For GaSe (P6_3mc), the biaxial strain in the (0001) plane is sought at which the volume per atom amounts to 25.474 Å³, with a tolerance of 0.100 Å³. Calculations with MACE-MPA-0+D3(BJ) in MACE 0.3.16 serve to find it. The settings open to calculation are restricted to 0, +1.5, +3 and +4.5 %.

At +4.5 %, the first run yields 26.321 Å³. The value obtained so far is too high. Since stretching a crystal usually gives it more volume, the next run is made at +1.5 %, which gives 25.239 Å³. As the target lies between the results for +1.5 % and +4.5 %, the setting +3 % is taken in between, where 25.777 Å³ is obtained. The search ends without a setting that satisfies the tolerance. The target of 25.474 Å³ is enclosed by the results for +1.5 % and +3 %, two neighbouring settings, and the smaller deviation is found at +1.5 %, where the value is 25.239 Å³. Linear interpolation places the target at about +2.2 %.